This section looks for one among 14 crystals that contain platinum with a density of 7.675 g/cm³, within 0.200 g/cm³. Candidates are calculated one at a time with optB88-vdW in CP2K 2026.2. The mean atomic mass is already known for all candidates. It is given in the table below.

| candidate | structure | mean atomic mass (u) |
|---|---|---|
| HgPtTeSe | P4/mmm | 151 |
| Li2GaPt | F-43m | 70 |
| Li2AlPt | F-43m | 59 |
| In3Pt2Sn | R3m | 142 |
| Pt2Si | I4/mmm | 139 |
| AlPt | CsCl type | 111 |
| PtS2 | CdI2 type | 86 |
| AlCuAgPt | Pmmm | 98 |
| Pt4Si3Ge5 | P-43m | 102 |
| HfPtSe2S2 | Pm | 99 |
| PtMoSe4 | P-3m1 | 101 |
| PtSO | P4/nmm | 81 |
| Pt3Se5S | P3m1 | 112 |
| Ni2PdPtSiGe3 | Pm | 83 |

For crystals that contain platinum, a higher mean atomic mass mostly goes with a higher density. The search uses this as a guide. The search starts with HgPtTeSe. It gives 10.600 g/cm³. This is too high. So the next candidate should have a lower mean atomic mass. It is Pt3Se5S, with a mean atomic mass of 112 u. It gives 8.751 g/cm³. By a linear estimate, the target needs a mean atomic mass of about 89 u. Among the remaining crystals, PtS2 is closest (86 u). It gives 7.632 g/cm³. So this crystal meets the target of 7.675 g/cm³. The search stops.